## Finding a crystal with a chosen maximum gap near the Fermi level among platinum-doped crystals

Among 11 platinum-doped crystals, we search for one whose maximum gap near the Fermi level is 1.233 eV within 0.100 eV. The candidates are calculated one by one with HSE06, using the unnamed code.

We start from results that are already available. Earlier calculations give the following values of change in volume per atom for the candidates.

| candidate | crystal structure | defect | change in volume (%) |
|---|---|---|---|
| BaSi2 | Pnma | Pt-doped, cell of 24 atoms | -0.54 |
| Ni2SiO4 | spinel | Pt-doped, cell of 28 atoms | 3.71 |
| CdSiP2 | I-42d | Pt-doped, cell of 40 atoms | -1.66 |
| BaNiO3 | P6_3mc | Pt-doped, cell of 30 atoms | 2.87 |
| Ge3N4 | P6_3/m | Pt-doped, cell of 28 atoms | -0.23 |
| Si3N4 | P6_3/m | Pt-doped, cell of 42 atoms | 1.28 |
| ZrO2 | P4_2/nmc | Pt-doped, cell of 48 atoms | 1.72 |
| AlCuO2 | P6_3/mmc | Pt-doped, cell of 32 atoms | 0.47 |
| AuPO4 | C2/c | Pt-doped, cell of 36 atoms | 0.27 |
| MgO | rock salt | Pt-doped, cell of 54 atoms | 1.48 |
| GeO2 | P4_2/mnm | Pt-doped, cell of 24 atoms | 2.07 |

Earlier results suggest a useful rule for platinum-doped crystals: those with a larger change in volume per atom mostly have a larger maximum gap near the Fermi level. The search followed this rule.

1. For Pt-doped MgO, the first candidate, the calculated maximum gap near the Fermi level is 3.049 eV.
2. Too high, so we move to a smaller change in volume per atom. The candidate Pt-doped CdSiP2 has -1.66 % and gives 1.150 eV.

Since this crystal meets the target, we stop here.